We want to find the number of layers at which the band gap of GeSe (Pnma) comes to 1.24 eV, to within 0.01 eV, using SCAN calculations in GPAW 26.7.0. We did not relax the structures with the same method. They had been relaxed with rev-vdW-DF2 before these calculations. The calculations can be done at 1, 2, 3 and 4 layers and at no other settings.

A first run at 2 layers yields 1.15 eV. The result falls short of the target, but one run alone cannot show which way to move. We therefore ran 4 layers, which gives 0.96 eV.

That moved away from the target, so we turned around and ran 1 layer, which gives 1.25 eV. The value is within the tolerance, and we stopped the search at this point, after three runs in total.

For reference, all of these runs are collected in the following table in the order they were carried out.

```
layers  band gap (eV)
2                1.15
4                0.96
1                1.25
```